The task is to find the pressure that brings the density of Au3Ge (Fm-3m) to 16.7 g/cm³, within 0.1 g/cm³. Each run uses r2SCAN in GPAW 26.7.0. Only the settings 0, 5, 10 and 15 GPa are available for this search.

Starting at 5 GPa, the calculation gives 15.8 g/cm³. The value so far is too low. Since pressure raises the density, the search moves to 15 GPa, which gives 16.7 g/cm³. With this result inside the tolerance, the search concludes after two runs.